Calculations with PET-OMat-S, run in UPET 0.3.1, can tell us at which pressure the lattice parameter c of CaIrO3 (Cmcm) comes to 7.310 Å, within a tolerance of 0.009 Å. The calculations can only be carried out at a fixed set of settings, namely 0, 4, 8, 12 and 16 GPa.

The search opens at 0 GPa, with a result of 7.332 Å.

It is known that pressure usually shortens the lattice parameters. Because the result obtained so far is too high, the next run uses 4 GPa, and it yields 7.289 Å.

Here the search comes up empty. The results for 0 GPa and 4 GPa lie on either side of 7.310 Å, and there is no setting between them to try. Neither is within the tolerance, though 4 GPa is the closer one, with 7.289 Å. Joining the two results with a straight line gives an estimate of about 2.0 GPa.